## Finding the biaxial strain in the (0001) plane that gives GaSe (P-6m2) the wanted volume per atom

My target is a volume per atom of 24.41 Å³ for GaSe (P-6m2), with a tolerance of 0.05 Å³. I vary the biaxial strain in the (0001) plane and calculate each setting with LDA in CP2K 2026.2. For this question I am limited to the settings 0, +1.2, +2.4 and +3.6 %, and I cannot place runs between them.

At 0 % I get 23.69 Å³. The value so far was too low. Since stretching a crystal usually gives it more volume, I moved to +2.4 %, on the side this points to, and obtained 24.39 Å³. Since this is within the tolerance, no further runs were needed.